# Identifying which of the crystals of three elements meets a set band gap

Calculations with PBE in Quantum ESPRESSO were run on one candidate at a time to find which of 11 crystals of three elements had a band gap of 4.53 eV, within 0.20 eV. These calculations started from structures that had already been relaxed with LDA. For each candidate, the mean atomic mass was known beforehand:

```
candidate	structure	mean atomic mass (u)
Sc4InN5	R-3m	36.47
Na3ClO	Pm-3m	24.08
BaCO3	Pnma	39.47
WAs2O7	P2_1/c	44.57
SiGeO4	P2_1	27.45
CaZnO2	P3m1	34.36
BaTiO3	P4mm	46.64
Al2Cu3Ag3	Pm	71.03
CsHF2	I4/mcm	42.98
Ge3Sn4C	P-43m	88.09
Ga4Sb3N	Amm2	82.27
```

Candidates were picked using a trend seen in earlier results for crystals of three elements, where those with a higher mean atomic mass mostly showed a smaller band gap. Starting with Ga4Sb3N, the result was 0.00 eV. Since the last result fell short of the target, Sc4InN5 was tried next, as its mean atomic mass of 36.47 u was lower. It gave 0.45 eV. Being too low, the value called for a crystal with a lower mean atomic mass. SiGeO4, at 27.45 u, was chosen and gave 4.38 eV. Its result lay close enough to the target of 4.53 eV, so this was the crystal that was looked for.